Among 8 crystals that contain bismuth, we search for one with a minimum direct gap of 4.1 eV within 0.1 eV, calculating each candidate separately with r2SCANh in VASP. The crystal structures used here had previously been relaxed with PBE.

We start from the mean atomic mass, which is known for all candidates:

| candidate | mean atomic mass (u) |
|---|---|
| Al3BiO6 (R3) | 38.6 |
| Sr4Bi2O (I4/mmm) | 112.1 |
| NaLuBiI (P4/mmm) | 133.5 |
| In3BiO6 (R3) | 64.9 |
| Sc3BiO6 (R3) | 44.0 |
| Mn2BiCl (P-6m2) | 88.6 |
| NaLaBiI (P4/mmm) | 124.4 |
| NbBiO5 (Cc) | 54.6 |

To guide the choice, we use a trend from earlier results for crystals that contain bismuth: those with a higher mean atomic mass mostly have a smaller minimum direct gap.

The first candidate is NaLuBiI, whose minimum direct gap comes out as 0.6 eV.

As the value falls short of the target, the next candidate should have a lower mean atomic mass. This is Sc3BiO6, at 44.0 u, which gives 4.1 eV.

With this crystal the search ends after two runs.